Among 16 crystals of three elements, one is sought whose density is 13.8 g/cm³, within 0.2 g/cm³. Each candidate is calculated in turn, using PET-OMat-S in UPET 0.3.1. The following table gives the mean atomic mass of every candidate. This property is known in advance.

| candidate | structure | mean atomic mass (u) |
|---|---|---|
| TiTaO4 | P-42_1m | 48.8 |
| Fe4Ni3Pt | I4/mmm | 74.3 |
| Zn2TeSe | P-6m2 | 84.3 |
| NbMo3N4 | P4/mmm | 54.6 |
| Cd5Te4S | R3m | 110.5 |
| CdNiSb4 | P2_1/c | 109.7 |
| TiSiO4 | P-6m2 | 23.3 |
| ZrNbC2 | P4/mmm | 52.0 |
| CsMo2O6 | Fd-3m | 46.8 |
| TiSiN | I4_1md | 30.0 |
| Co3NiSi2 | P2_1/m | 48.6 |
| B3AsN4 | P-43m | 20.4 |
| Al4GaSb5 | Imm2 | 78.6 |
| BaNiF4 | Cmc2_1 | 45.3 |
| LiAuCl2 | P3m1 | 68.7 |
| Al4CuIr5 | P4/mmm | 113.3 |

For crystals of three elements, a higher mean atomic mass mostly goes with a higher density. The search uses this as a guide.

NbMo3N4 is the first candidate. Its density is 8.7 g/cm³.

The result is too low. The next candidate is CdNiSb4, with a higher mean atomic mass of 109.7 u. It gives 7.3 g/cm³.

The value for CdNiSb4 does not follow the rule of thumb. It moved away from the target. Other factors besides the mean atomic mass matter. The search continues. Since the result was below the target, we moved to a higher mean atomic mass and took Al4CuIr5 (113.3 u), which gave 13.8 g/cm³.

So this crystal meets the target of 13.8 g/cm³. The search stops.